Screening crystals of space group I4/mmm that contain oxygen by band gap

We calculate the band gap of 12 crystals of space group I4/mmm that contain oxygen one after another, with LDA in FLEUR MaX-R8.1, until one lands within 0.2 eV of 1.0 eV. These calculations use structures relaxed earlier with r2SCAN. The table gives the known mean atomic mass of each candidate.

| candidate | mean atomic mass (u) |
|---|---|
| BaTa2Bi2O9 | 76 |
| Ba2GeO4 | 59 |
| SrO2 | 40 |
| Ba2SiO4 | 52 |
| Ca4Sb2O | 60 |
| Ba3Tl2O6 | 83 |
| In2TeO2 | 78 |
| Sr2SiO4 | 38 |
| Bi2SeO2 | 106 |
| Ba3In2O6 | 67 |
| InO | 65 |
| Ca2SiO4 | 25 |

In crystals of space group I4/mmm that contain oxygen, a higher mean atomic mass usually comes with a smaller band gap, according to earlier results. The search relies on this.

The search begins with Ba2GeO4, whose band gap is 2.4 eV. That is too high, so the next candidate has a higher mean atomic mass: In2TeO2, at 78 u. It gives 0.0 eV. The last two results, joined by a straight line, call for a mean atomic mass near 70 u. Among the candidates left, Ba3In2O6 at 67 u comes nearest and gives 0.9 eV. This crystal meets the target of 1.0 eV. The search ends after three runs.